Using PBE in SIESTA, we calculate the Debye temperature of 14 crystals of three elements one at a time until one comes to 245.47 K, within 20.00 K.

We already have the volume per atom for each candidate from previous calculations:

```
candidate                  volume per atom (Å³)
NaHgP (P4/nmm)                           22.524
CdSnS2 (R-3m)                            23.181
BaCd2P2 (P-3m1)                          25.911
SrFeO3 (cubic perovskite)                11.444
Ga2AsP (P-4m2)                           22.698
CaTiO3 (cubic perovskite)                11.762
Al3SbAs2 (P3m1)                          25.912
Zn3CdO4 (P-43m)                          13.513
Al6P5N (P31m)                            18.916
GaTlF4 (I-4m2)                           18.977
ZrHfN2 (P4/mmm)                          12.006
TiTaAl2 (Pmmm)                           16.531
TaMoC2 (P-3m1)                           11.149
NaSnP (P6_3mc)                           26.366
```

Among crystals of three elements, a larger volume per atom has mostly gone together with a lower Debye temperature in earlier results, and we use this to choose.

1. The search begins with Al3SbAs2, which gives 344.03 K.
2. The result lies above the target. We therefore move to NaSnP, with a larger volume per atom of 26.366 Å³, and obtain 242.79 K.

This result is within the tolerance of the target value, so the search stops, having needed two runs.